Which of 13 crystals that contain tin has an effective hole mass of 0.51 mₑ, within 0.06 mₑ? We calculate the effective hole mass one candidate at a time with r2SCAN in VASP. We start from the band gap of the candidates, as found in earlier calculations.

```
candidate,structure,band gap (eV)
Si8GeSn3,C2,0.49
SiGe4SnC6,Cm,1.54
SnTe,P6_3/mmc,0.48
CsSnIBr2,P4/mmm,0.47
GeSnTeS3,P1,1.89
HfSnO3,cubic perovskite,2.13
ZrHf2SnO8,I-42m,4.40
Si2Ge3Sn,Imm2,0.47
GeSnTeSe,P4mm,0.34
Sr3Sn2O7,I4/mmm,2.98
Hf2TiSnPb4O12,I4mm,2.88
Ba2SnPbS4,P2_1,1.83
KLiSnN2,P-4m2,0.87
```

We are guided by a trend from earlier results for crystals that contain tin: a larger band gap mostly comes with a larger effective hole mass. The first candidate is GeSnTeSe, with an effective hole mass of 0.10 mₑ. The result is below the target. Next is KLiSnN2, with a larger band gap of 0.87 eV, giving 1.78 mₑ. The value is above the target. The next candidate should have a smaller band gap. Si2Ge3Sn has 0.47 eV, and it gives 0.11 mₑ. The last two results point, on a straight line, to a band gap of about 0.57 eV. The nearest remaining crystal is Si8GeSn3, with 0.49 eV, giving 0.16 mₑ. We stop the search after four runs. Our results indicate a band gap in the range from 0.49 eV to 0.87 eV for the wanted crystal, aiming at 0.51 mₑ. None of the candidates not yet tried falls within this window. Si8GeSn3's result, 0.16 mₑ, came closest.